Among 13 crystals with the cubic perovskite structure that contain oxygen, we look for one with a density within 0.10 g/cm³ of 5.25 g/cm³. Calculations with HSE06 in the unnamed code are run for one candidate at a time.

We already know the mean atomic mass of each candidate. The values are these:

```
candidate,mean atomic mass (u)
SrVO3,37.31
SrTaO3,63.31
SrRuO3,47.34
LuAlO3,49.99
CaSiO3,23.23
LaAlO3,42.78
BaZrO3,55.31
CaGeO3,32.14
BaSnO3,60.81
SrTiO3,36.70
BaNbO3,55.65
SrPbO3,68.56
BaScO3,46.06
```

In crystals with the cubic perovskite structure that contain oxygen, as earlier results show, the density is mostly higher where the mean atomic mass is higher. This points to which candidate to take. The first candidate is LuAlO3, with a density of 8.50 g/cm³. This is too high, so the next candidate should have a lower mean atomic mass: CaSiO3, with 23.23 u. It gives 4.25 g/cm³. A linear estimate based on the last two results points to a mean atomic mass of about 29.53 u. We take CaGeO3, whose mean atomic mass of 32.14 u is closest among those left, and get 5.14 g/cm³. The linear estimate from the last two results is a mean atomic mass of about 33.24 u. Of the crystals left, SrTiO3, at 36.70 u, is nearest, and it gives 5.16 g/cm³. The search is therefore complete after four runs, and this crystal is the answer.